The strain along [010] under uniaxial stress at which the volume per atom of TaAl2Co (Fmmm) attains 14.30 Å³, to within 0.01 Å³, is to be determined. For this purpose, calculations are carried out with PBEsol using VASP. The settings open to calculation are restricted to -1.6, -0.8, 0, +0.8 and +1.6 %.

The search is begun at 0 %, where 14.35 Å³ is obtained. Because the current result is too high and stretching a crystal usually gives it more volume, the search proceeds to −1.6 %. The value found there is 14.24 Å³.

A straight line drawn through the last two points meets the target at about −0.73 %. The next run is carried out at the nearest available setting, −0.8 %, with the result 14.30 Å³. This is within the tolerance, and the search ends.